### A crystal with the wanted elastic constant C44 among crystals that contain magnesium

To find which of 13 crystals that contain magnesium reaches an elastic constant C44 of 174.58 GPa (within 3.00 GPa), I calculated candidates one after the other using LDA in VASP.

I have listed the mean nearest-neighbour distance for every candidate below, as known from earlier calculations.

| candidate | structure | mean nearest-neighbour distance (Å) |
|---|---|---|
| Mg3ZnSe4 | P4/mmm | 2.65 |
| MgH2 | rutile | 1.91 |
| MgRh | CsCl type | 2.64 |
| MgB2 | P6/mmm | 1.99 |
| Mg4Te3Se | P-43m | 2.65 |
| MgZnTe2 | R3m | 2.64 |
| MgSnO3 | cubic perovskite | 2.15 |
| MgBe2N2 | P-3m1 | 1.83 |
| MgCdSeS | R3m | 2.47 |
| CsKMgSe2 | P-4m2 | 2.93 |
| MgS | zinc blende | 2.42 |
| Mg2CdO3 | P-3m1 | 2.13 |
| Li2MgIn | Heusler | 2.83 |

To choose, I relied on what earlier results show for crystals that contain magnesium: where the mean nearest-neighbour distance is larger, the elastic constant C44 is mostly lower.

I started with Mg3ZnSe4, which gave 45.66 GPa. The value was below the target. Going to a smaller mean nearest-neighbour distance meant MgBe2N2, at 1.83 Å, which gave 173.91 GPa. This one fits, and the search ended after two runs.